The search looked for a work function of 3.4 eV, within 0.1 eV, among 11 films that contain silicon. Each candidate was calculated in turn in GPAW at the LDA level.

The following table lists the mean nearest-neighbour distance of every candidate, as obtained in earlier calculations.

| candidate | crystal structure | film | mean nearest-neighbour distance (Å) |
|---|---|---|---|
| WMoSi4(100) | C2/m | 15.6 Å | 2.55 |
| SiC(001) | rock salt | 8.1 Å | 2.01 |
| HfSi(100) | Pnma | 6.8 Å | 2.51 |
| BaSi2(11-20) | P6/mmm | 8.1 Å | 2.70 |
| Na2ZnAlSi2(100) | – | 8 Å, Zn at the surface | 2.64 |
| Si4GeC(010) | Imm2 | 3.6 Å | 2.19 |
| NbSi2(0001) | – | 9 Å, Nb at the surface | 2.55 |
| MoSi2(001) | I4/mmm | 3.9 Å | 2.46 |
| CoSi2(111) | fluorite | 12.2 Å | 2.27 |
| WSi2(110) | I4/mmm | 4.5 Å | 2.52 |
| Na2AlSi2Sn(100) | – | 8 Å, Sn at the surface | 2.69 |

The search was guided by a trend seen earlier for films that contain silicon: where the mean nearest-neighbour distance was larger, the work function was mostly smaller.

Na2AlSi2Sn(100) was calculated first. Its work function was 3.8 eV.

To bring the value down, BaSi2(11-20) was calculated next, its mean nearest-neighbour distance being 2.70 Å and thus larger. The result was 3.4 eV.

With this result the crystal sought was found, and no further candidates were calculated.